Here the task is to find which pressure gives In4SbAsP2 (P-4m2) a minimum optical phonon frequency of 44.3 cm⁻¹, within 0.6 cm⁻¹, and MACE-MPA-0 calculations in MACE do the work. Now, runs can be done at 0, 2, 4, 6 and 8 GPa, but not at any other setting.

First we try 4 GPa. That gives 42.0 cm⁻¹. We're too low, and we need a second point to see the trend, so we run at 2 GPa. The result is 44.4 cm⁻¹. That result is within the tolerance, and the search ends. Exactly 44.3 cm⁻¹ would come at about 2.08 GPa, interpolating between the runs.